For InCuTe2 (R3m), the biaxial strain in the (0001) plane was varied to bring the Fermi velocity to 3.87 ×10⁵ m/s, within 0.02 ×10⁵ m/s. Each run was a PBEsol calculation in CP2K. Calculations could be done only for the settings -1.6, -0.8, 0, +0.8 and +1.6 %, and no values between or beyond these were available.

I started at 0 %, which gave 4.09 ×10⁵ m/s. The value was above the target. Since one run could not show the direction, a second run was made at -1.6 %, which gave 4.29 ×10⁵ m/s. A linear estimate based on the last two runs gave about +1.76 %. The run at the nearest available setting, +1.6 %, gave 3.88 ×10⁵ m/s. This result was close enough to the target of 3.87 ×10⁵ m/s, and the search was stopped after three runs.